Our aim is to find the biaxial strain in the (0001) plane at which YAlN2 (P3m1) has a volume per atom of 13.90 Å³, within 0.02 Å³. To this end we carry out a series of PBEsol calculations in GPAW. We should keep in mind that runs are possible only at -2.4, -1.6, -0.8 and 0 %.

At 0 %, the first calculation gives a value of 13.99 Å³.

To correct a value that is too high, we use the fact that stretching a crystal usually gives it more volume. It points to -0.8 % as the next setting, for which we find 13.90 Å³. That falls within the tolerance, so no further runs are needed, and the search is complete after two runs.